Finding the strain along [010] under uniaxial stress at which MgSiO3 (C2/m) reaches a target band gap

Target: a band gap of 4.14 eV ± 0.01 eV for MgSiO3 (C2/m). Runs with PBEsol in SIESTA vary the strain along [010] under uniaxial stress until the target is met. Runs are possible only at 0, +0.75, +1.5 and +2.25 %.

A run at +0.75 % opens the search with 4.23 eV. The value is too high. To learn which way it moves, we run at +1.5 % as well and obtain 4.14 eV. The value falls within the tolerance. No further run is needed.